**Volume per atom of ZrTiCrN3 (Imm2) as a function of biaxial strain in the (001) plane**

Calculations with PBE, performed in Quantum ESPRESSO, are used to determine the biaxial strain in the (001) plane at which ZrTiCrN3 (Imm2) attains a volume per atom of 10.383 Å³, within 0.010 Å³. Calculations can be carried out only at the following settings: -0.5, 0, +0.5 and +1 %.

At 0 %, the first run yields 10.312 Å³. At this stage the result was too low. It is known that stretching a crystal usually gives it more volume. Accordingly, the search moved to +0.5 %, where the calculated value was 10.376 Å³. As this is within the tolerance of the target value, no further runs were made. The search required two runs.